Our question is simple to state: what share of O replaced by S brings the formation energy of CaTiO3 (I4/mcm) to −2.766 eV/atom, to within 0.100 eV/atom? Calculations with HSE06 in the unnamed code will tell us. Runs are available at 0, 16.7, 50, 83.3 and 100 % and at no other settings.

The first run, at 100 %, gives −1.649 eV/atom. The value from the first run, made at the end of the range, is too high. The remaining settings all lie on one side, so 83.3 % comes next. It yields −1.865 eV/atom. A linear estimate from the last two runs points to about 14 %. The nearest setting available is 16.7 %, and there the result is −3.003 eV/atom. The runs at 16.7 % and 83.3 % fall on either side of the target. We therefore try 50 %, which lies between them, and get −2.433 eV/atom. None of the available settings gives a result within the tolerance. The target of −2.766 eV/atom falls between the results for 16.7 % and 50 %, which are neighbours. The closest is 16.7 %, with −3.003 eV/atom. Linear interpolation between the two results suggests the target would be met at about 31 %.